## Which strain along [1-100] under uniaxial stress puts the band gap of SnSe2 (CdI2 type) where I want it

Using LDA in FLEUR, I vary the strain along [1-100] under uniaxial stress until the band gap of SnSe2 (CdI2 type) is 0.363 eV to within 0.006 eV. I used structures relaxed beforehand with r2SCAN+D3(BJ). For this, I am restricted to runs at 0, +0.75, +1.5 and +2.25 %.

First setting tried: 0 %. Result: 0.491 eV. My starting point was already at the end of the range, and the result there was too high. That leaves only one direction to go, so the next run was +1.5 %, which gave 0.408 eV. The last two runs, joined by a straight line, point to about +2.31 %. The closest I can take is +2.25 %, which gives 0.365 eV. This is within tolerance, so the search ends after three runs.